## Matching a wanted ionisation energy within films that contain phosphorus

We are looking among 8 films that contain phosphorus for one with an ionisation energy of 5.37 eV, give or take 0.02 eV. Each candidate is calculated separately with HSE06@PBE in GPAW. The atoms sit where a prior PBE relaxation put them.

The table shows the band gap of every candidate, taken from earlier calculations.

| candidate | crystal structure | film | band gap (eV) |
|---|---|---|---|
| Al4As3P(010) | Cm | 6.0 Å | 1.010 |
| Ga3As2P(010) | Imm2 | 12.0 Å | 1.653 |
| Al4GaAs2P3(100) | Imm2 | 7.9 Å | 2.038 |
| GaIn2AsP2(100) | Imm2 | 4.2 Å | 2.453 |
| Ga2InP3(110) | Cmc2_1 | 7.8 Å | 2.446 |
| SrCd2P2(0001) | P-3m1 | 7.3 Å | 1.407 |
| Al3Ga3Sb3As2P(10-10) | P31m | 6.3 Å | 0.945 |
| In3AsP2(110) | – | 13 Å, As at the surface | 1.452 |

In earlier results for films that contain phosphorus, the ionisation energy was mostly higher where the band gap was larger. This tells us which candidate to try next.

The first candidate is Al4GaAs2P3(100), and its ionisation energy comes out as 5.96 eV. Since that is too high, we choose SrCd2P2(0001), with a smaller band gap of 1.407 eV, and obtain 4.63 eV. Drawing a line through the last two points, the target sits near a band gap of 1.758 eV. Ga3As2P(010) comes closest with 1.653 eV and gives 5.37 eV. That matches the target 5.37 eV within the tolerance, so this is the crystal we wanted.